The task was to find the biaxial strain in the (001) plane that brought the density of CoCu2SnSe4 (C2) to 5.37 g/cm³, within 0.01 g/cm³. Each run was a PBE calculation done in VASP 6.6.1. We restricted ourselves to 0, +1, +2 and +3 %, because no calculations could be carried out at any other setting.

We started at +2 % and got 5.43 g/cm³. At this point the value was too high. We knew that stretching a crystal usually lowers its density, so we chose +3 % as the next setting, on the side that this pointed to. It gave 5.37 g/cm³. This was within the tolerance, so the search stopped here.